The aim is to find, among 11 crystals of space group P3m1, a crystal with a mean nearest-neighbour distance of 2.396 Å within 0.040 Å. Candidates are calculated one after another with PBE in VASP.

The candidates and their known values of the mean atomic mass are given below.

```
candidate    mean atomic mass (u)
Hf2GeSn                       137
InAgAuSn                      135
CaGaSiH                        35
AlGaBAs3                       55
AlBPN                          21
YAl5N6                         26
MgSn2O3                        52
Zn2PbSeS2                      80
CdSiN2                         42
LaGdTeO2                       91
GaIn3Sb2As2                   101
```

For crystals of space group P3m1, earlier results suggest that the mean atomic mass and the mean nearest-neighbour distance tend to rise together. Candidates with a higher mean atomic mass are therefore expected to have a larger mean nearest-neighbour distance. For Hf2GeSn, the first candidate, the calculated mean nearest-neighbour distance is 2.874 Å. Since the value is too high, we turn to LaGdTeO2, with a lower mean atomic mass of 91 u. The result is 2.515 Å. A linear estimate from the last two results places the target near a mean atomic mass of 76 u. The closest remaining candidate is Zn2PbSeS2 (80 u), which yields 2.479 Å. Next comes AlGaBAs3, whose mean atomic mass of 55 u is closest to the linear estimate of 55 u. Its result is 2.290 Å. The search ends here without a match. From the results so far and the rule that guided the search, the wanted crystal should have a mean atomic mass between 55 u and 80 u, but none of the untried candidates falls in that range. The closest result came from Zn2PbSeS2, at 2.479 Å.